Picking out a crystal of wanted minimum direct gap from crystals that contain yttrium

Which of 13 crystals that contain yttrium has a minimum direct gap of 4.04 eV, within 0.10 eV? We calculate the minimum direct gap one candidate at a time with PBEsol in the unnamed plane-wave code. For each candidate, the formation energy from earlier calculations is as follows.

\begin{tabular}{lrr}
\hline
candidate & structure & formation energy (eV/atom) \\
\hline
LaLuY2O6 & P3m1 & -3.5229 \\
La4Y2O9 & R3 & -3.4927 \\
YAlAsN & P3m1 & -1.1261 \\
LuYAl2O6 & P4/mmm & -3.2320 \\
Y2C3N6 & C2/m & -0.8450 \\
LiYS2 & I-42d & -1.6576 \\
Y4PIO4 & C2/m & -2.9136 \\
NaY2CuS4 & Cmcm & -1.6831 \\
YCuS2 & Pnma & -1.3943 \\
Y2O3 & R-3c & -3.6049 \\
La3YO6 & P3m1 & -3.4800 \\
Y3ScGa2N6 & Cm & -1.2123 \\
LuYO2F2 & R3m & -3.8897 \\
\hline
\end{tabular}

Earlier results for crystals that contain yttrium show that those with a higher formation energy mostly have a smaller minimum direct gap. This guides the choice of candidates. First up is Y4PIO4: 0.65 eV. The value lies below the target. Next is LuYO2F2, whose formation energy of -3.8897 eV/atom is lower, and it gives 5.08 eV. A linear estimate based on the last two results gives a formation energy of about -3.6605 eV/atom. Of the remaining crystals, Y2O3 is closest at -3.6049 eV/atom, and its result is 4.57 eV. A straight line through the last two results puts the target at a formation energy of about -3.3089 eV/atom. Of the candidates left, LuYAl2O6 comes nearest with -3.2320 eV/atom, and it gives 3.18 eV. The linear estimate from the last two results is a formation energy of about -3.4627 eV/atom. La3YO6, with -3.4800 eV/atom, is nearest among those left and gives 3.88 eV. The linear estimate from the last two results is a formation energy of about -3.5367 eV/atom. LaLuY2O6, with -3.5229 eV/atom, is nearest among those left and gives 4.11 eV. The search is therefore over: this crystal meets 4.04 eV.